I search for the biaxial strain in the (100) plane that brings the mean nearest-neighbour distance of Ir2RuWO8 (Cmmm) to 1.9354 Å ± 0.0020 Å, calculating with r2SCAN in VASP 6.6.1. Available settings: -3, -2, -1 and 0 %. Calculations at other settings are not possible.

My first run is at 0 %. It gives 1.9459 Å.

The value so far is too high. Since stretching a crystal usually moves its atoms apart, I moved to -1 %, which gives 1.9399 Å.

Drawing a straight line through the last two results puts the target near -1.7 %. At -2 %, the nearest setting, I obtain 1.9323 Å.

The search ends without a match. Results for -2 % and -1 %, adjacent settings, fall on either side of 1.9354 Å, and both are outside the tolerance. -2 % comes closest at 1.9323 Å. Interpolating linearly between them, I estimate the target setting at about -1.6 %.